The search covers 8 crystals of space group C2/m. Target: a formation energy of −0.559 eV/atom, within 0.030 eV/atom. Each candidate is calculated in turn, with r2SCAN+D3(BJ) in GPAW.

Below, each candidate appears with its known mean atomic mass.

```
candidate    mean atomic mass (u)
Ga2GePbTe2                    112
ZrTi2Te2Se4                    84
NbWSe4                         99
Sb6Te7Se2                     119
InCuBr4                        83
InSbTe3                       124
Ga3Te2Se                       91
ZnHgSe2                       106
```

Earlier results for crystals of space group C2/m show a trend. Those with a higher mean atomic mass mostly have a higher formation energy. This guides the choice.

The first candidate is Ga2GePbTe2. Its formation energy comes out at −0.180 eV/atom. The result exceeds the target. So the search moves to a lower mean atomic mass, picking NbWSe4 (99 u). The result is −0.802 eV/atom. The linear estimate calls for a mean atomic mass near 104 u. The closest remaining candidate is ZnHgSe2, with 106 u. The result is −0.333 eV/atom. The search ends without a match. Based on the results so far and the rule that guided the search, the wanted crystal should have a mean atomic mass between 99 u and 106 u. No untried candidate falls in that range. The closest result was that of ZnHgSe2, at −0.333 eV/atom.